### Young's modulus across crystals of space group I-4 that contain sulfur: finding a match to the target

Here 10 crystals of space group I-4 that contain sulfur are screened for a Young's modulus of 161.51 GPa, with a tolerance of 2.00 GPa, by calculating one candidate after the other with PBEsol in the unnamed plane-wave code.

The table below lists the mean nearest-neighbour distance for each candidate, taken from earlier calculations.

| candidate | mean nearest-neighbour distance (Å) |
|---|---|
| ZnCuAgSiS4 | 2.232 |
| BeAg2GeS4 | 2.219 |
| Al4SeC2S | 2.078 |
| LiAl2AgS4 | 2.312 |
| Li2GaInS4 | 2.338 |
| Cd4HgS5 | 2.523 |
| Li2CuPS4 | 2.182 |
| Na2AlGaS4 | 2.387 |
| GaAg2BS4 | 2.120 |
| CaMgAlAgS4 | 2.374 |

Since earlier results for crystals of space group I-4 that contain sulfur show that a larger mean nearest-neighbour distance mostly comes with a lower Young's modulus, that relation is used to decide which candidate to try.

1. First up is Li2CuPS4, with a result of 51.41 GPa.
2. As the result lies below the target, the search continues with Al4SeC2S, where the mean nearest-neighbour distance is smaller at 2.078 Å, and obtains 160.16 GPa.

This is the crystal we were looking for, so the search stops here.